The question was at which share of Li replaced by K the Poisson's ratio of LiF (rock salt) reached 0.2549, within 0.0030. We answered it with PBEsol calculations in Quantum ESPRESSO. Runs were possible only at 0, 25, 50, 75 and 100 %.

At 100 %, the first run gave 0.2727. The first run had used the setting at one end of the range. Its result was too high. Only settings on one side were left. The next was 75 %. It gave 0.2703. The result improved but did not reach the target. At 50 %, further along, we got 0.2661. That moved toward the target, but too little. We went further, to 25 %. It gave 0.2551. The target was 0.2549, and this result fell within the tolerance. The search ended.